### Adjustment of strain along [11-20] under uniaxial stress to obtain a given volume per atom in SiC (R3m)

The aim is to find the strain along [11-20] under uniaxial stress for which SiC (R3m) has a volume per atom of 10.367 Å³, to within 0.010 Å³. Calculations with PBEsol, carried out in Quantum ESPRESSO, serve this purpose. For this purpose, computations are limited to the values -1.6, -0.8, 0, +0.8 and +1.6 %.

The first run, at 0 %, gives 10.330 Å³.
The result so far is too low. The relation that stretching a crystal usually gives it more volume determines the side on which the search continues, and the calculation at +0.8 % yields 10.387 Å³.
No available setting reproduces the target of 10.367 Å³ within the tolerance. It lies between the results for the neighbouring settings 0 % and +0.8 %, of which +0.8 % comes closer, giving 10.387 Å³. A straight line through the two results reaches the target at approximately +0.52 %.